**Selecting among crystals that contain silicon by their minimum direct gaps**

The aim is to find, among 9 crystals that contain silicon, one with a minimum direct gap of 4.90 eV to within 0.20 eV. I compute the minimum direct gap for one candidate at a time using TPSS in VASP. The structures used here had been relaxed beforehand with PBEsol, a different method. The following table lists the mean atomic mass of all candidates, which is known beforehand.

| candidate | structure | mean atomic mass (u) |
|---|---|---|
| HfSi5N8 | I-4 | 31 |
| TiSi3O8 | P3 | 22 |
| Si5Ge3 | P3m1 | 45 |
| Si3Ge3N8 | R3 | 30 |
| Si3Ge2C5 | R3m | 29 |
| ZrSi3O8 | P3 | 25 |
| SiO2 | P4_2/mnm | 20 |
| Si7Ge | P3m1 | 34 |
| SiGe | Pmma | 50 |

Since earlier results for crystals that contain silicon mostly pair a higher mean atomic mass with a smaller minimum direct gap, I use the mean atomic mass to pick which candidate to try. Si5Ge3 is calculated first and gives 0.66 eV. The value lies below the target, so I select TiSi3O8, with a lower mean atomic mass of 22 u. I find 4.51 eV. A linear estimate from the last two points gives a mean atomic mass of about 20 u. I therefore calculate SiO2, with 20 u the closest remaining, and get 5.61 eV. I conclude the search after three runs without finding the wanted crystal. The search rule, together with the computed values, places the required mean atomic mass between 20 u and 22 u, and none of the candidates not yet tried lies there. Of all results, the value for TiSi3O8, 4.51 eV, came closest.